The study seeks the biaxial strain in the (0001) plane at which Hf5SnN8 (R-3m) has a density of 10.31 g/cm³, within 0.02 g/cm³. We run MACE-MPA-0 in MACE to find it. Runs are available at -3, -2, -1 and 0 % and at no other setting.

We start at 0 % and obtain 10.07 g/cm³. The value so far is too low. Since stretching a crystal usually lowers its density, the search moves to -2 %, which gives 10.31 g/cm³. The value is close enough to the target, so the search concludes after two runs.